The question is which of 15 crystals that contain aluminium has a minimum direct gap of 3.22 eV, within 0.10 eV. The minimum direct gap is calculated for one candidate at a time, with r2SCAN in GPAW 26.7.0. The geometries come from an earlier relaxation with PBEsol, a separate method.

The mean atomic mass of all candidates is already available. It is listed below.

| candidate | structure | mean atomic mass (u) |
|---|---|---|
| GaAl3N4 | P-43m | 25.84 |
| AlGa2Sb3 | I-4m2 | 88.62 |
| Al3BAs2P2 | Pmm2 | 37.94 |
| Sc2AlInO6 | P-6m2 | 32.77 |
| AlGaInP3 | Imm2 | 50.74 |
| Al2GaN3 | P-3m1 | 27.62 |
| SrAlGeH | P3m1 | 47.06 |
| YAl5N6 | P3m1 | 25.65 |
| AlInO3 | R3m | 37.96 |
| Al2GaInN4 | P2/m | 36.82 |
| NaAlSi | half-Heusler | 26.02 |
| LaTiAlSnO6 | F-43m | 42.85 |
| Al2GaInSb4 | P3m1 | 90.69 |
| Al2GaP3 | I-4m2 | 36.10 |
| ZnAl2Se4 | I-4 | 62.18 |

Earlier results for crystals that contain aluminium help here. In them, mean atomic mass and minimum direct gap mostly move in opposite directions. The choice of candidate follows from this. The search begins with ZnAl2Se4, which gives 2.92 eV. This is below the target. A lower mean atomic mass should help. AlGaInP3 has a mean atomic mass of 50.74 u, and its result is 1.90 eV. The result for AlGaInP3 moved away from the target. This goes against the rule of thumb. So the mean atomic mass is not all that counts. The search goes on. Since the result is too low, the next candidate has a lower mean atomic mass. It is Al2GaN3, whose mean atomic mass is 27.62 u. The calculation gives 4.75 eV. The last two results define a straight line. That line reaches the target at a mean atomic mass of about 40.03 u. Of the candidates left, AlInO3 is nearest (37.96 u). It yields 3.18 eV. The search is complete. AlInO3 reaches 3.18 eV, within the tolerance.